Which of the crystals that contain tellurium has the band gap we want?

Among 11 crystals that contain tellurium, we want one whose band gap comes to 1.6 eV, within 0.1 eV. The calculations use PBEsol+D3(BJ) in the unnamed code, one candidate at a time.

Before we start, the table shows the known mean atomic mass of every candidate.

```
candidate               mean atomic mass (u)
HgTe (P3_121)                         164.09
Mo3Te6H (P1)                          105.45
Na2Te (antifluorite)                   57.86
Mo3Te6H (Cm)                          105.45
PtTe (R-3m)                           161.34
TeO2 (P2_12_12_1)                      53.20
LiInTe2 (chalcopyrite)                 94.24
Li2Te (antifluorite)                   47.16
ZnTe (zinc blende)                     96.49
MoTe2 (P6_3/mmc)                      117.05
TeO2 (Pbca)                            53.20
```

We can use a trend seen in earlier results for crystals that contain tellurium. Those with a higher mean atomic mass mostly have a smaller band gap, which tells us where to look. The first candidate is Na2Te, which gives 2.2 eV. We are above the target, which points to a higher mean atomic mass. The next candidate is LiInTe2, with a mean atomic mass of 94.24 u, and it gives 1.6 eV. This crystal meets the target of 1.6 eV, so no more candidates need to be checked. In total the search took two runs.